We are looking among 14 crystals of space group Cm for one with a band gap of 4.9 eV, to within 0.2 eV. Each candidate is calculated separately with B3LYP in VASP. Before these calculations, all structures had been relaxed with PBE.

Each candidate's mean atomic mass is known in advance and given below.

\begin{tabular}{lr}
\hline
candidate & mean atomic mass (u) \\
\hline
AlGa2N3 & 34.7 \\
MgMnSO & 31.8 \\
ScAlGa4N6 & 36.2 \\
SiGeSn & 73.1 \\
Mg4Te3Se & 69.9 \\
In8SbAsP6 & 81.3 \\
YAl2N3 & 30.8 \\
Ga4Sb3As & 89.9 \\
Ga5In3SbAsP6 & 67.2 \\
Al2InN3 & 35.1 \\
ScAl2N3 & 23.5 \\
In4Sb3As & 112.4 \\
AlGa2In2As5 & 77.1 \\
Al2GaN3 & 27.6 \\
\hline
\end{tabular}

A useful guide for crystals of space group Cm: in earlier results, a higher mean atomic mass mostly came with a smaller band gap. We choose candidates with this in mind.

1. We start with In8SbAsP6, which gives 0.6 eV.
2. Below target, so we go to Al2GaN3, whose mean atomic mass is lower at 27.6 u. Result: 5.0 eV.

This is close enough to the target of 4.9 eV, and the search ends with this crystal after two runs.